## In search of the right biaxial strain in the (0001) plane: the band gap of BaTiO3 (R3m)

At which biaxial strain in the (0001) plane does the band gap of BaTiO3 (R3m) reach 2.54 eV, within 0.02 eV? Calculations with LDA in FLEUR MaX-R8.1 are used to answer this question. Before these calculations, the structures were relaxed with a different method, PBE. Within this study, a crystal can be computed at -3, -1.5, 0, +1.5 and +3 % only.

Starting at −1.5 % gives a value of 2.43 eV. Because the value is below the target and its trend is not yet known, the next run is placed at −3 %. It gives 2.29 eV. A straight line through the previous two results meets the target at approximately −0.3 %. Running at the nearest available setting, 0 %, gives 2.53 eV. This meets the target within the tolerance, and three runs were needed in all.

For reference, all of the runs discussed so far are collected in the following table, in the sequence in which they were made.

```
strain (%)	band gap (eV)
-1.5	2.43
-3	2.29
0	2.53
```